For YScAl2N4 (P2/m), the biaxial strain in the (001) plane that gives a mean nearest-neighbour distance of 2.1510 Å within 0.0009 Å is determined with optB88-vdW, using CP2K. Runs are possible only at the following settings: -1.5, -1, -0.5 and 0 %.

A value of 2.1566 Å results from the initial run at 0 %.

The value obtained so far is too high. Since stretching a crystal usually moves its atoms apart, -0.5 % was run next, and 2.1504 Å was obtained.

The tolerance is met, and the search is concluded after two runs.

Exactly 2.1510 Å is estimated, by interpolation, to be reached at about -0.452 %.